This search covers 12 crystals that contain hafnium. The target is a band gap of 4.08 eV, within 0.20 eV. SCAN calculations in GPAW are run for one candidate at a time. The atomic positions and cell shapes were taken from a prior PBE relaxation. Each candidate's mean atomic mass is already known. The table below shows these values.

| candidate | structure | mean atomic mass (u) |
|---|---|---|
| ZrHf2TiO8 | P-4m2 | 52.01 |
| ZrHfO4 | P-4m2 | 55.62 |
| HfSi | Pnma | 103.29 |
| HfGe | P-3m1 | 125.56 |
| Li2HfCoP2 | P-4m2 | 52.21 |
| ZrHfSiGeO8 | I-4 | 41.54 |
| Hf2SiGeO8 | Immm | 48.81 |
| CaLiLaHf3O9 | P3m1 | 57.69 |
| HfSnO4 | Cmmm | 60.20 |
| HfSi2O6 | C2 | 36.74 |
| HfNb5C5 | Cm | 63.92 |
| HfGeO4 | P2/c | 52.52 |

Within crystals that contain hafnium, the mean atomic masses and band gaps from earlier results mostly move in opposite directions. A higher mean atomic mass thus points to a smaller band gap. This guides which candidate is tried next.

We start with ZrHfO4. The calculation gives 4.85 eV.

The target is lower than this result. A candidate with a higher mean atomic mass is therefore chosen. HfSnO4, at 60.20 u, gives 2.74 eV.

The result falls short of the target. So we choose CaLiLaHf3O9, whose mean atomic mass is lower at 57.69 u. Its result is 4.11 eV.

This crystal meets the requirement. The search ends after three runs.